Finding the biaxial strain in the (111) plane that gives BaSnO3 (cubic perovskite) a target mean nearest-neighbour distance

The goal is the biaxial strain in the (111) plane that brings the mean nearest-neighbour distance of BaSnO3 (cubic perovskite) to 2.234 Å, within 0.002 Å. We calculate with rigid-ion Morse in LAMMPS. Runs exist only at the following settings: -3, -2, -1 and 0 %.

The search begins at -3 %, which gives 2.194 Å.

The value so far is too low. Since stretching a crystal usually moves its atoms apart, the search moves to -1 %, which gives 2.220 Å.

The last two runs, joined by a straight line, point to about +0.1 %. The closest available setting, 0 %, gives 2.234 Å.

That matches the target of 2.234 Å within the tolerance, and the search ends after three runs.